A screen of point defects in crystals that contain antimony by change in volume per atom

To find a crystal with a change in volume per atom of 1.97 %, within 0.20 %, candidates from a set of 12 point defects in crystals that contain antimony are calculated one by one. The calculations use PBE in VASP.

Earlier calculations give the distance to the site's neighbours for every candidate, as shown in the following table.

```
candidate	crystal structure	defect	mean distance to neighbours (Å)
Al3GaSb2As2	Fmm2	Si-doped, cell of 32 atoms	2.555
In4SbP2N	P-4m2	Ge-doped, cell of 32 atoms	2.590
GaIn4Sb5	R3m	6.67% Te	2.981
Al3Ga3SbAs5	P3m1	11.1% Si	2.439
MgAgSb	P4/nmm	Se-doped, cell of 24 atoms	3.068
GaIn2Sb2As	P3m1	Al-doped, cell of 24 atoms	2.611
GaFeSb2O6	R3	Sn-doped, cell of 30 atoms	2.112
Al4B4Sb5As3	P3m1	Se-doped, cell of 48 atoms	2.678
Ga4SbAs3	R3m	6.25% Sn	2.744
YbMg2BiSb	P3m1	16.7% K	3.413
LaPd2Sb2	P4/nmm	25% Pb	2.765
AlIn2Sb3	I-4m2	Cd-doped, cell of 30 atoms	2.847
```

For point defects in crystals that contain antimony, the distance to the site's neighbours and the change in volume per atom have mostly risen together in earlier results. Those with a larger distance to the site's neighbours tend to have a larger change in volume per atom, and this guides the choice.

For the first candidate, Ge-doped In4SbP2N, the calculation gives 0.78 %. The last result is too low, so a crystal with a larger distance to the site's neighbours is next: LaPd2Sb2 with 25% Pb, whose distance to the site's neighbours is 2.765 Å. It gives 1.99 %. This crystal meets the target of 1.97 %, which ends the search.